**Thickness of a film with (10-10) faces required for a target band gap in MgTe (wurtzite)**

Target: a band gap of 3.135 eV for MgTe (wurtzite), to within 0.010 eV. Variable: thickness of a film with (10-10) faces. Calculations: r2SCAN, GPAW. Calculations are available only at 4, 7.9, 11.9 and 15.8 Å.

The first run, at 4 Å, gives 3.535 eV. The value from the first run, taken at the outermost setting, was too high. This left one side of the range open, and 11.9 Å was tried next, with the result 3.094 eV. With the target between the values at 4 Å and 11.9 Å, the next setting is 7.9 Å, giving 3.129 eV. This meets the target: at 7.9 Å, the value is 3.129 eV. The search took three runs.